Goal: find the pressure that brings the mean nearest-neighbour distance of MoSnSeS3 (P3m1) to 2.513 Å within 0.001 Å, using optB88-vdW calculations in VASP. The settings open to me are 0, 1.5, 3 and 6 GPa. Nothing in between can be run.

Starting point: 0 GPa, with a result of 2.542 Å. It is known that pressure usually brings the atoms closer together. The value I have is too high, so I stepped to 3 GPa on the appropriate side and obtained 2.526 Å. A straight line through the last two runs reaches the target at about 5.4 GPa. The nearest available setting is 6 GPa, which gives 2.512 Å. This value is acceptable, and I stopped the search.